Let us ask at what strain along [11-20] under uniaxial stress the density of Ta2WB6 (R-3m) equals 12.31 g/cm³, allowing a tolerance of 0.01 g/cm³. The answer comes from calculations with PET-OMat-S, made in UPET. For this question the available settings are -2, -1, 0, +1 and +2 %, and the answer must be drawn from among them.

We begin at -1 % and obtain 12.41 g/cm³.
The value so far is too high. Since stretching a crystal usually lowers its density, the next setting lies on the side that corrects this, and it is +1 %. It gives 12.31 g/cm³.
This lies within the tolerance of the target, so the search ends after two runs.